## A wanted lattice parameter c for Na2MgC2O6 (R-3) by adjusting the pressure

Sought: the pressure that brings the lattice parameter c of Na2MgC2O6 (R-3) to 15.789 Å, within 0.040 Å. Each run uses PBE in VASP 6.6.1. Runs are restricted to 0, 2.5, 5 and 7.5 GPa, and the search is confined to these settings.

The first run, at 0 GPa, gives 16.605 Å. It is known that pressure usually shortens the lattice parameters. Because the current value is too high, the next run used 5 GPa and obtained 16.012 Å.

A linear estimate puts the target at roughly 6.9 GPa, so the next run is at 7.5 GPa, the closest setting. It gives 15.785 Å. This is within the tolerance. The search is complete after three runs.

Taken together, the runs form the sequence shown in the table below, from first to last.

```
pressure (GPa),c (Å)
0,16.605
5,16.012
7.5,15.785
```